Which of 14 films with (10-10) faces has a surface energy of 1.685 J/m², within 0.090 J/m²? To find out, we calculate the surface energy with PBE in VASP, one candidate at a time. Earlier calculations already give the mean nearest-neighbour distance of each candidate, as listed in the following table.

```
candidate,crystal structure,film,mean nearest-neighbour distance (Å)
TaN(10-10),NiAs type,10.1 Å,2.174
ScAlN2(10-10),R-3m,3.5 Å,1.948
Ta2N(10-10),CdI2 type,5.4 Å,2.099
ZrTaC2(10-10),R-3m,3.7 Å,2.134
TiS(10-10),NiAs type,5.6 Å,2.425
Pd(10-10),hcp,4.8 Å,2.701
Ti2AlC(10-10),P6_3/mmc,5.3 Å,2.233
AlSb(10-10),wurtzite,15.2 Å,2.673
MgAl(10-10),R-3m,8.8 Å,2.873
Ni2Ge3(10-10),P-3m1,7.0 Å,2.349
Co(10-10),P6_3/mmc,8.6 Å,2.435
RbC8(10-10),P6/mmm,8.6 Å,1.612
LiPt2Sn(10-10),P6_3/mmc,11.7 Å,2.674
Al3Ga2InSb6(10-10),P31m,13.3 Å,2.690
```

For films with (10-10) faces, earlier results show that the mean nearest-neighbour distance and the surface energy mostly move in opposite directions, so that a larger mean nearest-neighbour distance goes with a lower surface energy. We used this trend to pick the next candidate.

The first candidate is Al3Ga2InSb6(10-10), and its surface energy comes out as 0.419 J/m².

Since we are below the target, we look for a smaller mean nearest-neighbour distance. For TaN(10-10) it is 2.174 Å, and the result is 1.692 J/m².

That matches the target of 1.685 J/m², and so this crystal is the one sought. The search took two runs in total.